This search went through 16 crystals of space group P6/mmm to find one with a shear modulus of 82.0 GPa, within 3.0 GPa, with the shear modulus obtained for each candidate in turn from MACE-MPA-0 calculations in MACE.

The mean nearest-neighbour distance of each candidate was already known from earlier calculations and is listed below.

| candidate | mean nearest-neighbour distance (Å) |
|---|---|
| ThCu2 | 2.7248 |
| KGa9Co2 | 2.5530 |
| CoNiSn2 | 2.6170 |
| WO3 | 1.9327 |
| EuYAl6Ru4 | 2.6463 |
| Al2Mo | 2.5902 |
| ScRe6Ge6 | 2.6021 |
| ZrCo6Si6 | 2.3727 |
| ScZn5 | 2.6336 |
| HoB2 | 2.1434 |
| Sc | 3.0360 |
| AlB2 | 1.9380 |
| NbCo6Si6 | 2.3601 |
| TaCo6Ge6 | 2.4310 |
| CaZrNi6Si4 | 2.4374 |
| In2Ni3Sn | 2.6355 |

For crystals of space group P6/mmm, earlier results had shown that the mean nearest-neighbour distance and the shear modulus mostly moved in opposite directions, with a larger mean nearest-neighbour distance giving a lower shear modulus. We relied on this when choosing.

First, ThCu2 was calculated, giving a shear modulus of 31.6 GPa. With the result too low, we chose NbCo6Si6, whose mean nearest-neighbour distance of 2.3601 Å was smaller. Its calculation gave 106.9 GPa. Drawing a straight line through the last two results gave a mean nearest-neighbour distance of about 2.4807 Å for the target. We chose CaZrNi6Si4, whose mean nearest-neighbour distance of 2.4374 Å was nearest among those left, and obtained 80.7 GPa. This was the crystal in question, found after three runs.